Among 10 crystals of four elements, we search for one with a formation energy of -0.419 eV/atom, within 0.090 eV/atom, calculating each candidate in turn with PBEsol in the unnamed code. Earlier work has calculated the mean nearest-neighbour distance for all candidates. The table lists them.

| candidate | structure | mean nearest-neighbour distance (Å) |
|---|---|---|
| TiCuRuW | P4mm | 2.5779 |
| CoCuAg4Sn2 | Pm | 2.6661 |
| GeSn2TeSe3 | P1 | 2.7406 |
| NaGa2AgTe4 | I-4 | 2.6861 |
| Ba2HfTaO6 | Fm-3m | 2.2057 |
| ZrTi2N2O | I4mm | 2.1024 |
| Fe3CoCuPd | Amm2 | 2.4888 |
| VWCO | R3m | 2.0550 |
| AlGa4As4N | R3m | 2.2913 |
| HfTiAsC | P4/mmm | 2.3845 |

In earlier results for crystals of four elements, candidates whose mean nearest-neighbour distance is larger mostly have a formation energy that is higher. This guides which one the search tries.

The first candidate is ZrTi2N2O, and its formation energy comes out at -2.066 eV/atom. The result falls short. The next candidate, Fe3CoCuPd, has a larger mean nearest-neighbour distance of 2.4888 Å and yields 0.063 eV/atom. On a straight line, the target sits at a mean nearest-neighbour distance around 2.4013 Å. We pick HfTiAsC, whose mean nearest-neighbour distance of 2.3845 Å comes closest, and obtain -0.379 eV/atom. This crystal fits the target, and the search finishes after three runs.